**Matching a target elastic constant C11 among crystals that contain oxygen**

This search uses PBE in the unnamed code to calculate the elastic constant C11 of 9 crystals that contain oxygen, one at a time, until one comes to 118.55 GPa within 10.00 GPa.

From previous calculations, the volume per atom of every candidate is known. The table lists them.

| candidate | structure | volume per atom (Å³) |
|---|---|---|
| RuPbO3 | cubic perovskite | 12.70 |
| ReO3 | ReO3 type | 13.45 |
| K2OsMoO6 | P4/mmm | 12.16 |
| MnNiO3 | R-3 | 9.45 |
| GaBO3 | R-3c | 8.91 |
| CaTiSO2 | P3m1 | 14.23 |
| Ca4BiAsO | I4mm | 25.29 |
| ZnCdO2 | P3m1 | 14.49 |
| Y2ScAlO6 | P-6m2 | 12.89 |

Among crystals that contain oxygen, a larger volume per atom has mostly gone with a lower elastic constant C11 in earlier results. That is used here to pick candidates.

For the first candidate, ReO3, the calculated elastic constant C11 is 621.65 GPa.

Too high, so the next pick has a larger volume per atom. That is Ca4BiAsO, at 25.29 Å³, and it comes out at 98.21 GPa.

That is too low, so a crystal with a smaller volume per atom is next: ZnCdO2, whose volume per atom is 14.49 Å³. It gives 133.74 GPa.

Result: no crystal found. The expected volume per atom is somewhere between 14.49 Å³ and 25.29 Å³, going by the data so far and the rule used to pick candidates. No untried candidate lies in that interval. For reference, the closest value came from ZnCdO2: 133.74 GPa.